# Finding the pressure that gives Fe2PdRu (P4/mmm) a chosen mean nearest-neighbour distance

Which pressure gives Fe2PdRu (P4/mmm) a mean nearest-neighbour distance of 2.5866 Å? A deviation of up to 0.0020 Å is accepted. The mean nearest-neighbour distance is calculated with MACE-MPA-0 in MACE. The choice of setting is limited to 0, 2, 4, 6 and 8 GPa.

We start at 0 GPa and get 2.5967 Å.

The value so far is too high. Since pressure usually brings the atoms closer together, the next setting is 2 GPa. It gives 2.5869 Å.

Close enough to the target of 2.5866 Å. The search ends after two runs.